Reaching a target elastic constant C12 in BP (zinc blende) by adjusting the pressure

For BP (zinc blende), the aim is an elastic constant C12 of 81.5 GPa, within 3.0 GPa. The pressure is varied, and each setting is calculated with PBEsol in Quantum ESPRESSO. Runs can be carried out at 0, 5, 10 and 20 GPa, and at no other setting.

A first run at 20 GPa gives 145.5 GPa. The first run used an extreme setting, and its value was too high. Only settings on one side therefore remain. The next run uses 5 GPa. It gives 97.5 GPa.

A straight line through the last two runs reaches the target at about 0.0 GPa. The nearest available setting is 0 GPa, which gives 80.9 GPa. This lies within the tolerance of the target, and the search ends.